### Finding the share of Zn replaced by Hg at which ZnSe (zinc blende) reaches a wanted lattice parameter a

At which share of Zn replaced by Hg does the lattice parameter a of ZnSe (zinc blende) reach 5.752 Å, within 0.030 Å? We answer this with PBE calculations in Quantum ESPRESSO 7.5. Runs can be performed at 0, 25, 50, 75 and 100 %, but not at any intermediate setting.

Starting at 25 %, we obtain 5.862 Å. This is too high, and one run does not show which way to go, so we try 75 %, which gives 6.127 Å.

By a linear estimate the target lies near 4 %. The nearest setting we can use is 0 %, which gives 5.732 Å. This lies within the tolerance, which completes the search.